Finding the pressure that gives AlB3PN3 (Pmm2) its target effective electron mass

This memo tracks a search: for AlB3PN3 (Pmm2), what pressure brings the effective electron mass to 0.46 mₑ within 0.01 mₑ? Each run uses LDA in ABINIT. Before these calculations, the structures were relaxed with a different method, PBE+D3(BJ). Keep in mind that the calculations can only be done at 0, 1.5, 3 and 4.5 GPa.

We start at 3 GPa and get 0.37 mₑ. Since the result is too low and a single run gives no direction, we add a run at 4.5 GPa, which gives 0.34 mₑ.

The last step went the wrong way, so the next run is on the other side, at 1.5 GPa. It gives 0.41 mₑ. From the last two runs, a linear estimate lands at about -0.6 GPa. The closest setting we can use is 0 GPa. Result: 0.46 mₑ. That is inside the tolerance, so the search stops here after four runs.